The aim is to find the shear strain between [0001] and [1-100] at which BiTe (P-3m1) has a mean nearest-neighbour distance of 3.082 Å, within 0.001 Å. The runs were made with PBE+D3(BJ) in GPAW. Runs are possible at 0, +1.5, +3 and +4.5 %, and not at any setting in between.

At 0 %, the first run yields 3.098 Å.

The search began at the edge of the available settings, where the result came out too high. This leaves one direction open, and the run with +3 % gives 3.081 Å.

This is within the tolerance of the target, so the search ends after two runs.

An interpolation between the runs places the exact value of 3.082 Å at about +2.82 %.